We search 12 crystals of space group R-3m for a volume per atom of 24.075 Å³, within 1.000 Å³, using PBE calculations in Quantum ESPRESSO, one candidate after another.

For every candidate, the mean atomic mass is already available:

```
candidate   mean atomic mass (u)
Y2C                         63.3
SnPbTe2                    145.3
ZnSiN2                      30.4
Sc8AlGaN10                  29.8
Ta3Al4C6                    55.6
Al4Rh                       42.2
MgCdS2                      50.2
ZrNbC2                      52.0
Cs2BrCl                     95.3
GaIn                        92.3
LiTaN2                      54.0
Rb3Au3Sb2                  136.4
```

To pick the next candidate, we use a trend seen in earlier results for crystals of space group R-3m: a higher mean atomic mass mostly comes with a larger volume per atom.

1. First, Cs2BrCl is calculated, giving 47.139 Å³.
2. That is too high, so the next candidate should have a lower mean atomic mass: Sc8AlGaN10, with 29.8 u. It gives 11.023 Å³.
3. The last two results, joined by a straight line, point to a mean atomic mass of about 53.5 u. Of those left, LiTaN2 with 54.0 u is nearest. It yields 12.598 Å³.
4. The result is too low, so the search moves to a higher mean atomic mass. For GaIn, with 92.3 u, the value is 23.443 Å³.

The result for GaIn is 23.443 Å³, which meets the target. That makes four runs in all.